# Matching a required ionisation energy among films with (010) faces that contain oxygen

Task: find which of 11 films with (010) faces that contain oxygen has an ionisation energy of 6.7 eV, within 0.1 eV. Ionisation energy is calculated one candidate at a time with PBEsol in CP2K.

The band gap of each candidate is known from earlier calculations and is listed below.

\begin{tabular}{lrrr}
\hline
candidate & crystal structure & film & band gap (eV) \\
\hline
Sr2PdO3(010) & Immm & 4.0 Å & 0.58 \\
ZrHfO4(010) & Pc & 10.1 Å & 3.46 \\
SnSiO4(010) & Cmmm & 9.7 Å & 1.24 \\
NbGaO4(010) & P2/c & 11.1 Å & 2.54 \\
Ta2O5(010) & Cmmm & 13.1 Å & 0.95 \\
Zn2CdO3(010) & Imm2 & 15.0 Å & 0.54 \\
Hf3TiO8(010) & Immm & 10.0 Å & 2.26 \\
KAgO2(010) & P2\_1/c & 3.7 Å & 1.27 \\
HfSiO4(010) & Cmmm & 6.5 Å & 2.10 \\
HfWN2O2(010) & Pc & 15.1 Å & 1.65 \\
ZnCdO2(010) & Pmc2\_1 & 18.0 Å & 0.27 \\
\hline
\end{tabular}

In earlier results for films with (010) faces that contain oxygen, the band gap and the ionisation energy mostly rise together. A candidate with a larger band gap is therefore expected to have a higher ionisation energy. Candidate one, HfSiO4(010), yields 7.6 eV. HfWN2O2(010) follows, chosen for its smaller band gap of 1.65 eV. Result: 6.8 eV. This is close enough to 6.7 eV. The crystal sought has been found after two runs.